**Finding the biaxial strain in the (001) plane that gives Al2Ga3InN6 (Cm) the wanted density**

We look for the biaxial strain in the (001) plane that brings the density of Al2Ga3InN6 (Cm) to 5.37 g/cm³, with a tolerance of 0.01 g/cm³. The calculations use PBE as implemented in VASP. Runs can be carried out at -1.5, -0.75, 0, +0.75 and +1.5 % but not in between or beyond these settings.

Our first run is at 0 % and gives 5.31 g/cm³.

So far the value is too low. Since stretching a crystal usually lowers its density, the next run moves to the side that this points to, with -1.5 %, and gives 5.44 g/cm³.

From a linear estimate based on the last two runs, the target lies at about -0.69 %. Running at -0.75 %, the nearest available setting, yields 5.37 g/cm³.

This is close enough to the target of 5.37 g/cm³, within the tolerance, and the search ends after three runs.